## Finding the pressure that gives C (diamond) a chosen volume per atom

The target is a volume per atom of 5.61 Å³ for C (diamond), with a tolerance of 0.01 Å³. Runs with PBEsol in Quantum ESPRESSO 7.5 are made at different values of the pressure until it is met. No settings other than 0, 4, 8 and 12 GPa can be run.

The initial run is made at 12 GPa and gives 5.47 Å³.

Because pressure lowers the volume per atom, the search can respond to a value that is too low in a definite way. It continues with 8 GPa. That run gives 5.51 Å³.

A linear estimate from the last two results points to about −2.0 GPa. The closest setting that can be used is 0 GPa. It yields 5.61 Å³.

With this value the target is reached within the tolerance. The search is complete.

The complete sequence of runs is given in the table that follows.

```
pressure (GPa)  volume per atom (Å³)
12                              5.47
8                               5.51
0                               5.61
```